We sought the biaxial strain in the (100) plane at which the volume per atom of MoO3 (Cmcm) reaches 11.88 Å³, within 0.04 Å³, using r2SCAN+rVV10 calculations in VASP 6.6.1. Runs can be carried out only at -1.6, -0.8, 0, +0.8 and +1.6 %, with no intermediate settings.

Starting at +1.6 %, we obtain 12.57 Å³. So far the value is too high. It is known that stretching a crystal usually gives it more volume, and the search therefore continues with 0 %, for which we obtain 12.21 Å³. From a straight line through the last two points, the target should lie at roughly -1.47 %. The run at -1.6 %, the nearest setting available, yields 11.85 Å³. The run at -1.6 % gives 11.85 Å³ and thus meets the target, which completes the search after three runs.